### A screen of crystals of space group P6_3/mmc for a target density

The question here is which of 9 crystals of space group P6_3/mmc has a density of 3.5 g/cm³ to within 0.4 g/cm³. We calculate the density candidate by candidate with PBEsol, using the unnamed plane-wave code.

For guidance we list the known mean atomic mass of each candidate:

```
candidate  mean atomic mass (u)
Ge2Sn                     87.99
Hf2SnC                   121.93
Hf2B                     122.60
Re                       186.21
Ca                        40.08
Li2O2                     11.47
Nb2BS                     57.17
YN                        51.46
AlCu3                     54.41
```

For crystals of space group P6_3/mmc, earlier results indicate that the density is mostly higher where the mean atomic mass is higher. We rely on this when choosing candidates.

The search starts with AlCu3, which gives 7.6 g/cm³. The value lies above the target, so we move to Ca, whose lower mean atomic mass of 40.08 u should help. It gives 1.6 g/cm³. The last two results, joined by a straight line, suggest a mean atomic mass of about 44.62 u. Among the remaining crystals, YN with 51.46 u is closest. Its result is 5.1 g/cm³. In short, the search comes up empty. Judging by the results so far and the rule we followed, the wanted crystal should have a mean atomic mass between 40.08 u and 51.46 u, but the candidates not yet computed all lie outside this range. The closest value we obtained was 5.1 g/cm³, for YN.